The question is which biaxial strain in the (0001) plane gives ScTaC2 (R-3m) a volume per atom of 11.34 Å³, within 0.02 Å³. It was answered by calculations with PBEsol in VASP. Bear in mind that we can only look at -0.8, 0, +0.8 and +1.6 %, since those are the settings for which runs can be done here.

The first run, at 0 %, gives 11.47 Å³. The value so far is too high. Since stretching a crystal usually gives it more volume, the next setting to try is -0.8 %, which gives 11.34 Å³. That is close enough to the target of 11.34 Å³, and the search ends.